Identifying a crystal with a specified volume per atom among crystals of two elements

Among 10 crystals of two elements, we searched for one with a volume per atom of 12.726 Å³ to within 2.000 Å³. Each candidate was calculated in turn with PBE as implemented in VASP. Each candidate is listed below with its known mean atomic mass.

| candidate | structure | mean atomic mass (u) |
|---|---|---|
| ZrO2 | Pbcm | 41 |
| Gd6N | P-31m | 137 |
| Be2Se | CdI2 type | 32 |
| Ho3N | C2/m | 127 |
| Ba4Y | Im-3m | 128 |
| Zr7Ge | Fm-3m | 89 |
| TbO | Cmcm | 87 |
| Mg5O | P-3m1 | 23 |
| Cs2Au | P4/nmm | 154 |
| SrCl2 | I-4m2 | 53 |

Among crystals of two elements, a higher mean atomic mass mostly goes with a larger volume per atom, according to earlier results. We use this to guide the search.

The first candidate was Cs2Au, with a volume per atom of 55.842 Å³.

Since the value was above the target, we chose a crystal with a lower mean atomic mass. The choice was ZrO2, at 41 u, which gave 11.386 Å³.

It is therefore the crystal that was looked for. The search required two runs.